# How to set the biaxial strain in the (0001) plane so that WMoC2 (P6_3/mmc) reaches a chosen density

We want the biaxial strain in the (0001) plane at which WMoC2 (P6_3/mmc) has a density of 12.099 g/cm³, give or take 0.030 g/cm³. The runs below use PET-OMat-S in UPET. For this one, runs can be done at -1.5, -0.75, 0, +0.75 and +1.5 % and nowhere in between.

The first run, at 0 %, gives 11.974 g/cm³.
The value so far is too low. Since stretching a crystal usually lowers its density, the next setting to try is -1.5 %, and that gives 12.252 g/cm³.
A linear estimate from the last two runs says about -0.67 %. So the next run is at -0.75 %, the nearest available, giving 12.111 g/cm³.
That is within the tolerance, so the search stops here.